Which of the crystals that contain tin has the wanted band gap?

I have 12 crystals that contain tin to choose from and want one with a band gap of 2.33 eV, within 0.10 eV. The band gap is calculated with BLYP in SIESTA, candidate by candidate. For the structures themselves I relied on a prior relaxation with r2SCAN. The table below gives the mean atomic mass of each candidate, which is known in advance.

```
candidate,structure,mean atomic mass (u)
SrSn2PbO6,P-6m2,63
Cu3Ag3Sn2,Pmm2,94
Ag3Pd3Sn2,Pmm2,110
ZnIn2SnSb4,Amm2,113
Ti3Sn,P6_3/mmc,66
CdSiGeSnO7,P1,40
Ba3TiSn2O9,P4/mmm,56
CsLaSn2O6,P4/mmm,61
Ca2SnO4,Pbam,38
SnPb4Te3S2,R-3m,139
ZnIn2SnSb4,I-42m,113
Ti4PdPt3Sn4,P-43m,113
```

I choose the next candidate using a trend from earlier results: in crystals that contain tin, a higher mean atomic mass mostly comes with a smaller band gap.

1. I start with Ca2SnO4, whose band gap comes out as 2.93 eV.
2. Since the value is too high, I choose a crystal with a higher mean atomic mass, namely Ba3TiSn2O9 at 56 u. Its result is 1.23 eV.
3. A linear estimate based on the last two results points to a mean atomic mass of about 44 u. With 40 u, CdSiGeSnO7 is the closest candidate left. It gives 2.33 eV.

This crystal meets the requirement, so no further candidates need to be checked.